Among 12 sheets that contain tungsten, the aim is to find a crystal with an ionisation energy of 4.4 eV, within 0.1 eV. Each candidate is calculated in turn, using LDA in GPAW 26.7.0. For each candidate, the band gap is known from previous calculations. The values are as follows.

| candidate | form | band gap (eV) |
|---|---|---|
| WSe2 | turned 180°, Se over a hollow | 1.43 |
| WMoSeS3 | single layer | 1.78 |
| NbReW2S8 | single layer | 1.76 |
| WMoSe3S | single layer | 1.68 |
| WTeSe | 4 layers | 0.61 |
| W3MoTe8 | single layer | 1.24 |
| WMo3Te8 | single layer | 1.22 |
| Cu2WS4 | single layer | 1.61 |
| W3MoSe2S6 | single layer | 1.82 |
| WMo3Se2S6 | single layer | 1.79 |
| WS2 | 2 layers | 1.33 |
| WO2 | single layer | 1.41 |

For sheets that contain tungsten, a larger band gap has mostly been found together with a higher ionisation energy in earlier results. The search uses this to decide which candidate to calculate next. For WMo3Se2S6, the first crystal calculated, the ionisation energy is 5.9 eV. Since the result lies above the target, a crystal with a smaller band gap is taken next: WTeSe, at 0.61 eV, which gives 4.3 eV. Since the result lies within the tolerance around the target of 4.4 eV, this crystal is the one sought, and the search is complete.